Pressure required for a given effective hole mass in Na2YAuCl6 (Fm-3m)

The pressure at which Na2YAuCl6 (Fm-3m) attains an effective hole mass of 0.69 mₑ, within 0.01 mₑ, is sought through calculations with PBE in VASP. The computed data cover only the settings 0, 2, 4 and 6 GPa.

A first calculation at 2 GPa yields 0.75 mₑ. As the value is too high and the trend unknown, a second run at 4 GPa yields 0.69 mₑ. The result matches the target of 0.69 mₑ within the tolerance, so the search ends after two runs.